The question here is simple: which pressure gives SnTe (rock salt) a shortest interatomic distance of 2.89 Å, to within 0.02 Å? We answer it step by step with r2SCAN calculations in the unnamed plane-wave code. Each calculation has to use one of the settings listed here: -2, -1, 0, 0.9, 2.1, 9, 15, 22.5 and 30 GPa.

Starting at 0 GPa, we obtain 3.19 Å. At the moment the value is too high. It helps to recall that pressure usually brings the atoms closer together. Following this, we choose 2.1 GPa, and the result is 3.14 Å.

Fitting a straight line to the last two runs puts the target at about 12.60 GPa. Running at the nearest available setting, 15 GPa, we obtain 2.97 Å. Using a linear estimate based on the last two runs, the target should lie at about 21.07 GPa. We try 22.5 GPa, the nearest available setting, which gives 2.90 Å. That is close enough to the target of 2.89 Å, and we can stop.

Here, in order, is the full list of runs that we have just worked through.

<table>
<tr><th>pressure (GPa)</th><th>shortest distance (Å)</th></tr>
<tr><td>0</td><td>3.19</td></tr>
<tr><td>2.1</td><td>3.14</td></tr>
<tr><td>15</td><td>2.97</td></tr>
<tr><td>22.5</td><td>2.90</td></tr>
</table>